Selecting from crystals that contain selenium a crystal with a required minimum direct gap

Which of 12 crystals that contain selenium has a minimum direct gap of 0.355 eV, within 0.050 eV? To find out, the minimum direct gap was calculated for one candidate after another with PBEsol in GPAW. The geometries come from an earlier relaxation with r2SCAN. The mean atomic mass was already available for all the candidates and is listed below.

| candidate | structure | mean atomic mass (u) |
|---|---|---|
| Zn4SeS3 | Pmm2 | 55 |
| BaMgSe2O7 | Ama2 | 39 |
| Sc4Cu2AsPSe4 | C222 | 61 |
| Cd2PbSe3 | P3m1 | 111 |
| ZnBeTeSe | Pmm2 | 70 |
| Zn3Cd5Se4S4 | Cm | 75 |
| Pb5Se3S2 | C2/m | 134 |
| CaCu2SiSeS3 | Cm | 46 |
| AlGaIn6Se8 | Amm2 | 89 |
| Ca3SnSe4 | Pmmm | 69 |
| Cd6Se5S | Cm | 92 |
| ZnCdSeS | Pmm2 | 72 |

Earlier results for crystals that contain selenium show that those with a higher mean atomic mass mostly have a smaller minimum direct gap, and this was used to guide the choice of candidates.

The calculation for ZnBeTeSe, the first candidate, gives 1.460 eV.

The value is above the target, so the next candidate has a higher mean atomic mass. This is Pb5Se3S2 (134 u), which gives 0.343 eV.

This is close enough to 0.355 eV to meet the tolerance, so this crystal is the one that was wanted.